### Biaxial strain in the (001) plane that gives Li2S (antifluorite) the wanted minimum optical phonon frequency

Calculations with PBEsol in VASP 6.6.1 are used to find a suitable biaxial strain in the (001) plane for Li2S (antifluorite). The target is a minimum optical phonon frequency of 326.6 cm⁻¹. The tolerance is 2.0 cm⁻¹. Runs are possible only at the following settings: -2, -1, 0, +1 and +2 %.

The search starts at +2 %. The result is 317.9 cm⁻¹.

The first run used the setting at one end of the range, and its value is too low. Only settings on one side of it remain. The next run uses +1 %. It gives 327.9 cm⁻¹.

The target of 326.6 cm⁻¹ is reached within the tolerance. The search stops after two runs.